### Selecting from crystals that contain cadmium by band gap

We search 9 crystals that contain cadmium for one with a band gap of 2.032 eV (to within 0.040 eV), calculating candidates one by one with G0W0@HSE06 in VASP. Before the calculations, the structures were relaxed using PBEsol.

The candidates and their known mean atomic mass are as follows.

| candidate | structure | mean atomic mass (u) |
|---|---|---|
| Cd4Te2SeS | Cm | 102 |
| ZnCd3S4 | P-43m | 66 |
| AlCd2AgS4 | I-42m | 61 |
| ZnCd3Se4 | P-43m | 90 |
| ZnAlCdAgS4 | I-4 | 55 |
| ZnCd3Te4 | P-43m | 114 |
| ZnCd3Te4 | Cm | 114 |
| MgZnCd2Te4 | Cm | 103 |
| Mg2ZnCdTe4 | Cm | 92 |

Among crystals that contain cadmium, a higher mean atomic mass has mostly gone with a smaller band gap in earlier results. We use this to pick candidates.

The first candidate is Mg2ZnCdTe4, with a band gap of 2.915 eV.

The value is above the target. The next candidate should have a higher mean atomic mass. ZnCd3Te4 (P-43m) has 114 u, and it gives 2.031 eV.

The search ends here, since this crystal is the one that matches 2.032 eV.